The aim is to find which of 12 crystals with the fluorite structure has a Young's modulus of 39.06 GPa, within 8.00 GPa. The Young's modulus is calculated for one candidate at a time with SevenNet-l3i5 in SevenNet.

The mean nearest-neighbour distance of each candidate, known from earlier calculations, is listed in the following table.

| candidate | mean nearest-neighbour distance (Å) |
|---|---|
| CeO2 | 2.37 |
| CrH2 | 1.78 |
| HfO2 | 2.20 |
| TiO2 | 2.10 |
| NiSi2 | 2.35 |
| TiF2 | 2.25 |
| LaH2 | 2.45 |
| ErH2 | 2.22 |
| CoSi2 | 2.32 |
| ZrO2 | 2.23 |
| SnO2 | 2.23 |
| LuH2 | 2.17 |

For crystals with the fluorite structure, a larger mean nearest-neighbour distance has in earlier results usually been accompanied by a lower Young's modulus. The next candidate was selected accordingly.

1. TiF2 is calculated first and gives 110.00 GPa.
2. Since the result is too high, LaH2 is chosen next for its larger mean nearest-neighbour distance of 2.45 Å. Its calculated value is 39.41 GPa.

Its value lies within the tolerance, and it is thus the crystal sought.